We determine at what biaxial strain in the (010) plane the volume per atom of LaScAl2O6 (Imm2) comes to 10.400 Å³ within a tolerance of 0.030 Å³. The calculations are carried out with PBEsol in VASP 6.6.1. Runs are available at 0, +1.5, +3 and +4.5 % and at no other setting.

The first run, at +4.5 %, gives 10.804 Å³. As the current result is too high and stretching a crystal usually gives it more volume, the search continues on the side this indicates, with +1.5 %. That run gives 10.397 Å³. The result therefore agrees with the target of 10.400 Å³ within the tolerance, and no further runs are needed. From interpolation between the runs, a value of exactly 10.400 Å³ corresponds to a setting of about +1.52 %.